### Search for the biaxial strain in the (001) plane at which AlGa3In2As6 (Cm) reaches a given band gap

The search looks for the biaxial strain in the (001) plane that brings the band gap of AlGa3In2As6 (Cm) to 0.66 eV within 0.02 eV, using r2SCAN calculations in VASP. Only the settings -2.4, -1.2, 0, +1.2 and +2.4 % are available for runs.

At +1.2 %, the first calculation gives 0.60 eV. The value is too low. With only one run the direction is unknown, so the next run probes +2.4 % and gives 0.49 eV. The linear estimate from the last two runs is about +0.5 %. The next run uses the nearest available setting, 0 %, and gives 0.69 eV. The search ends without a match: the results for 0 % and +1.2 %, adjacent settings, lie on either side of 0.66 eV, yet both miss the tolerance. 0 % comes closest, giving 0.69 eV. Interpolating linearly between them gives about +0.4 %.